The elastic constant C11 of KBr (rock salt) is to be brought to 76 GPa, within 3 GPa, by choosing the pressure. Each run is a PBEsol calculation in Quantum ESPRESSO. Only 0, 1.5, 3 and 6 GPa may be used as settings for the runs.

Starting at 6 GPa, the calculation gives 106 GPa. The first run, at the outermost setting, gave a value that is too high. With that, the search can only move in one direction. Next comes 1.5 GPa, with a result of 57 GPa. A linear estimate from the last two runs puts the target near 3.2 GPa. We take the closest setting, 3 GPa, and obtain 74 GPa. This is within the tolerance of the target, so the search ends here.